Here the task is to pick, out of 14 crystals of space group P3m1 that contain carbon, one whose volume per atom is 21.4 Å³, within 0.4 Å³. Each candidate is run separately with GFN1-xTB in tblite 0.8.0.

Already known for every crystal is the mean atomic mass, given in the table below.

```
candidate   mean atomic mass (u)
Ge7C                        65.1
TaSi7C8                     29.6
Si7SnC4                     30.3
Si5PbC6                     35.0
Si7Ge4SnC4                  40.9
Si5GeC6                     23.8
Si3Ge3PbC                   65.2
Ti3WCN3                     47.7
Ti7SiC8                     28.7
Si5Ge2SnC4                  37.7
Si4SnC3                     33.4
Ge2C                        52.4
ZrSi3C4                     27.9
Si5SnC6                     27.6
```

For crystals of space group P3m1 that contain carbon, earlier results suggest that a higher mean atomic mass usually comes with a larger volume per atom, so the choice follows that trend.

First up is TaSi7C8, which gives 11.6 Å³. With the last result too low, Si3Ge3PbC follows (mean atomic mass 65.2 u, which is higher), and it gives 21.6 Å³. With that, the search is over, since this crystal meets the target within tolerance.